For BaSrTi2O6 (P4mm), I searched for the strain along [110] under uniaxial stress that gives a mean nearest-neighbour distance of 2.0892 Å within 0.0009 Å, using calculations with PBEsol in GPAW 26.7.0. My calculations are limited to the settings -1.6, -0.8, 0, +0.8 and +1.6 %.

I began with a run at +0.8 %, which gave 2.0915 Å. The value so far was too high. Since stretching a crystal usually moves its atoms apart, I moved to −0.8 %, which gave 2.0797 Å. Because the target fell between the values at −0.8 % and +0.8 %, I picked 0 % as a point in between, which gave 2.0872 Å. Neither 0 % nor +0.8 % gives a result within the tolerance of the target, although the target of 2.0892 Å lies between their results and the two settings are neighbours. The best I could get was 2.0872 Å with 0 %. A straight line between the two results reaches the target at roughly +0.37 %.

For reference, the table gives each of these runs in the sequence I ran them.

| strain (%) | mean nearest-neighbour distance (Å) |
|---|---|
| 0.8 | 2.0915 |
| −0.8 | 2.0797 |
| 0 | 2.0872 |